**Identification of a crystal with a specified formation energy among crystals that contain zinc**

SevenNet-l3i5 calculations in SevenNet are used to identify, among 12 crystals that contain zinc, a crystal whose formation energy equals -0.6800 eV/atom within 0.0400 eV/atom. One candidate is calculated at a time.

Below, the candidates are given with the volume per atom known from earlier calculations.

| candidate | structure | volume per atom (Å³) |
|---|---|---|
| Lu4Zn2CuIr | R-3m | 20.161 |
| SrZn2Sb2 | P-3m1 | 27.975 |
| La6ZnPbC2 | P4/mmm | 28.698 |
| HfZn4SnO8 | P2/m | 12.105 |
| Zn4TeSeS2 | P3m1 | 23.443 |
| Zn4CdTe2Se3 | R3m | 27.159 |
| Zn4CdGeO6 | Cm | 13.708 |
| MgZnSn2O4 | P3m1 | 15.799 |
| Zn2In2O5 | P6_3/mmc | 13.470 |
| Mg5Zn2S7 | Immm | 17.608 |
| ZnHgO2 | I4_1/amd | 12.717 |
| Zn3Cd2O5 | Imm2 | 14.094 |

Among crystals that contain zinc, a higher formation energy has mostly been found together with a larger volume per atom in earlier work. The selection is guided accordingly.

For HfZn4SnO8, chosen as the starting candidate, the formation energy is found to be -1.8750 eV/atom. Since this result is too low, a crystal with a larger volume per atom is selected next: SrZn2Sb2, with 27.975 Å³, which gives -0.4884 eV/atom. A straight line through the last two results places the target at a volume per atom of about 25.782 Å³. Of the remaining candidates, Zn4CdTe2Se3 (27.159 Å³) lies closest and gives -0.5706 eV/atom. The result lies above the target, and the next candidate is therefore Zn4TeSeS2, whose volume per atom is smaller at 23.443 Å³. A value of -0.6465 eV/atom is obtained. This crystal is therefore the one sought, and the search was ended after four runs.